Screening crystals that contain lithium by band gap

Target: a band gap of 3.796 eV, within 0.200 eV. Candidates: 10 crystals that contain lithium. Method: LDA in Quantum ESPRESSO, one calculation per candidate. For the record, r2SCAN was used to relax the crystal structures before these values were calculated. Here is the mean atomic mass of every candidate, which is known beforehand.

```
candidate     structure  mean atomic mass (u)
Li2MgSnS4            Pc                 35.64
Li2CdSn           P-6m2                 61.25
Li2TaNbO6            R3                 38.37
NaLiNb2O6          C2/c                 31.17
Li2ICl           P4/mmm                 44.06
Li2InAg           F-43m                 59.14
Li2InCd           F-43m                 60.28
LiSbO3              R-3                 35.34
Li2MgSnSe2S2         Pc                 47.37
Li3PdOs3O8         R-3m                 55.06
```

In earlier results for crystals that contain lithium, a smaller band gap mostly came with a higher mean atomic mass, so the mean atomic mass serves as a guide.

Candidate one is Li3PdOs3O8, and it gives 0.000 eV.

That is too low, so a crystal with a lower mean atomic mass is next: NaLiNb2O6, whose mean atomic mass is 31.17 u. It gives 3.752 eV.

This is the crystal we were looking for, found after two runs.